The task is to find which of 11 crystals that contain cobalt has a formation energy of -0.5948 eV/atom, within 0.0200 eV/atom. The formation energy is computed with PBEsol in Quantum ESPRESSO, one candidate at a time. The candidates and their known mean atomic mass are listed below.

```
candidate    structure  mean atomic mass (u)
Al2CoNi        Heusler                  42.9
CoNiPt2          I-4m2                 126.9
FeCo6Pt          Fm-3m                  75.6
Al4CoIr           Cmmm                  59.8
Fe2CoNi2Pt3       Pmm2                 109.2
CoNiPd2Si4        P4mm                  55.4
MnCo3Pt2        P4/mmm                 103.6
VCo6Si6         P6/mmm                  44.1
MnCoAg2O4        I-4m2                  49.2
Cd2Fe3Co3C2       P4mm                  59.3
FeCo6Pt         P4/mmm                  75.6
```

Earlier results for crystals that contain cobalt show that those with a higher mean atomic mass mostly have a higher formation energy. We use this to guide the choice of the next candidate. Starting with Al4CoIr, we obtain -0.5139 eV/atom. Since the value is too high, the next choice is MnCoAg2O4, whose mean atomic mass of 49.2 u is lower. It yields -0.5963 eV/atom. Target met: MnCoAg2O4 gives -0.5963 eV/atom.